The task is to find the pressure at which Ti2SiGe (Pmmm) has a density of 5.8 g/cm³, to within 0.1 g/cm³. Each run uses PET-MAD-S 1.6 in UPET. Runs can only be done at 0, 5, 10 and 20 GPa. Nothing in between is available.

The search begins at 20 GPa, with a result of 6.1 g/cm³. The value so far is too high. Since pressure raises the density, the next run moves to 10 GPa, which gives 5.8 g/cm³. The target of 5.8 g/cm³ is met within the tolerance, and the search finishes after two runs.